## The minimum direct gap of AlGa5N6 (Cm) as a function of pressure: locating the target

The question for AlGa5N6 (Cm) is at which pressure its minimum direct gap reaches 2.25 eV, within 0.01 eV. We are answering it with PBE calculations in Quantum ESPRESSO 7.5. We can carry out the calculations at 0, 2.5, 5 and 7.5 GPa, and at no other settings.

Starting from 0 GPa, we get 2.07 eV. A value that is too low from the very end of the range narrows things down to one side. Our next run therefore used 5 GPa, and it returned 2.25 eV. With 2.25 eV at 5 GPa, the target of 2.25 eV is met, and we stop there after two runs.